At which pressure does the lattice parameter c of ReW2MoS8 (P-6m2) reach 24.4300 Å, within 0.0300 Å? Calculations with r2SCAN+D3(BJ) in VASP answer this. Only the settings 0, 0.5, 1, 1.5 and 2 GPa are available for the runs, so the answer has to be one of these.

Starting at 0 GPa, we obtain 24.5378 Å.

The value so far is too high. Since pressure usually shortens the lattice parameters, the next setting to try is 0.5 GPa, which gives 24.3657 Å.

No setting meets the target. The target of 24.4300 Å falls between the results for 0 GPa and 0.5 GPa, two neighbouring settings, yet both miss it by more than the tolerance. The nearest result comes from 0.5 GPa, at 24.3657 Å, and a straight line between the two gives roughly 0.31 GPa.